Here we search 11 crystals that contain oxygen for one with a band gap of 1.4 eV, accepting a deviation of 0.2 eV. The calculations, made one candidate at a time, use PBE in SIESTA. These calculations start from crystal structures that had been relaxed with PBEsol. We already know the mean atomic mass of all candidates. It is listed below.

```
candidate    structure  mean atomic mass (u)
Ba2TiNbO6       P4/mmm                    51
LaY3Si6N8O6         Cm                    33
BaReO3        P6_3/mmc                    74
Al2O3             Pbcn                    20
TaVO5             I4mm                    45
SrCaO2            Pnma                    40
YScAl2O6           R32                    28
Ca2TiPbO6         I4/m                    43
SrHfAl2O6       P4/mmm                    42
NiBiO3            P4mm                    63
ZnIn2O4         spinel                    51
```

To choose among the candidates, we can draw on earlier results for crystals that contain oxygen. In these, crystals with a higher mean atomic mass mostly have a smaller band gap.

1. A first calculation is made for Ba2TiNbO6. The result is 0.0 eV.
2. Since the value is too low, the next candidate should have a lower mean atomic mass. We take SrHfAl2O6 (42 u) and find 2.2 eV.
3. The last two results define a straight line, which reaches the target at a mean atomic mass of approximately 45 u. The remaining candidate nearest to this is TaVO5, with 45 u, and it gives 0.1 eV.
4. The result falls short of the target. Following the rule of thumb, we move to a lower mean atomic mass and calculate Ca2TiPbO6, whose mean atomic mass is 43 u. The result is 1.6 eV.

Its value matches the target of 1.4 eV within the tolerance, so this crystal is the one we sought.